Finding the biaxial strain in the (001) plane that gives Nb3Mo2CN4 (Amm2) the wanted density

Let's find which biaxial strain in the (001) plane brings the density of Nb3Mo2CN4 (Amm2) to 8.316 g/cm³, within 0.020 g/cm³. The calculations use WC in SIESTA 5.4.2. The set of possible runs is limited to -1.5, -0.75, 0, +0.75 and +1.5 %.

Our first setting is 0 %, and it gives 8.506 g/cm³. The current value is too high. It is known that stretching a crystal usually lowers its density. Following that, the next setting is +1.5 %, with a result of 8.326 g/cm³. So the result falls within the tolerance, and the search is finished after two runs.